Which of 13 films that contain tantalum has an ionisation energy of 4.9 eV, within 0.1 eV? The ionisation energy is calculated with PBE in CP2K for one candidate at a time. From earlier calculations, the mean nearest-neighbour distances of the candidates are as follows.

| candidate | crystal structure | film | mean nearest-neighbour distance (Å) |
|---|---|---|---|
| YTaO4(100) | I-4m2 | 6.0 Å | 1.97 |
| LuTaO4(001) | P2/c | 7.9 Å | 1.93 |
| ScTaO4(100) | Cmmm | 13.4 Å | 1.92 |
| TaNbAsP(010) | Imm2 | 3.4 Å | 2.46 |
| CaTa2O6(100) | P4_2/mnm | 4.9 Å | 1.91 |
| TaSi2BiO8(100) | I-4m2 | 3.4 Å | 1.72 |
| Ta2AsP(010) | Imm2 | 3.4 Å | 2.46 |
| LaTaO4(110) | C2/m | 7.7 Å | 1.98 |
| Ta2O5(010) | Cmmm | 19.7 Å | 1.93 |
| TaNO(010) | P2_1/c | 5.1 Å | 1.91 |
| LaTi2TaO8(100) | I-4m2 | 7.1 Å | 1.87 |
| TaAlO4(110) | C2/m | 10.9 Å | 1.85 |
| TaBiO4(110) | I4_1/amd | 5.3 Å | 1.92 |

Among films that contain tantalum, a larger mean nearest-neighbour distance has mostly gone together with a lower ionisation energy in earlier results, and the choice of candidates follows this trend.

The first candidate is LuTaO4(001), whose ionisation energy comes out as 6.3 eV. This is too high, so a crystal with a larger mean nearest-neighbour distance comes next: LaTaO4(110), with a mean nearest-neighbour distance of 1.98 Å. It gives 6.1 eV. Since the value is too high, TaNbAsP(010) is chosen next for its larger mean nearest-neighbour distance of 2.46 Å. It yields 5.0 eV. The value matches 4.9 eV within the tolerance, so this is the crystal sought.